Selecting one of the crystals of space group R3m by its elastic constant C12

This section describes how I searched 15 crystals of space group R3m for an elastic constant C12 of 38.66 GPa (within 3.00 GPa), computing the elastic constant C12 for each candidate in turn with PET-OMat-S+D3(BJ) in UPET.

The table below gives the formation energy of every candidate, taken from earlier calculations.

```
candidate,formation energy (eV/atom)
GeSnAs2,0.119
AlIn3Sb3As,-0.066
HfSiC2,-0.029
SnPbAs2,0.088
SiPbAs2,0.149
MgZnSe2,-0.925
MoTeS,-0.603
Ti2BrN2Cl,-1.611
GePbAs2,0.150
Hf2BrN2Cl,-2.020
HgCdTe2,-0.215
In2AsP,-0.169
LiInTe2,-0.536
AlIn3Sb3P,-0.063
AlGa4Sb5,-0.081
```

I picked the next candidate using a trend seen in earlier results for crystals of space group R3m, where those with a higher formation energy mostly have a lower elastic constant C12.

For the first candidate, SiPbAs2, the calculation gives 15.33 GPa.

To raise the result, I turned to LiInTe2, which has a lower formation energy of −0.536 eV/atom. Its result is 24.99 GPa.

From a linear estimate based on the last two results, the target corresponds to a formation energy near −1.505 eV/atom. The closest remaining candidate is Ti2BrN2Cl, with −1.611 eV/atom. Its result is 69.11 GPa.

Drawing a straight line through the two most recent results gives a formation energy of roughly −0.869 eV/atom. I therefore calculated MgZnSe2 (−0.925 eV/atom), the nearest candidate left, and obtained 40.42 GPa.

This crystal is therefore the one I was looking for.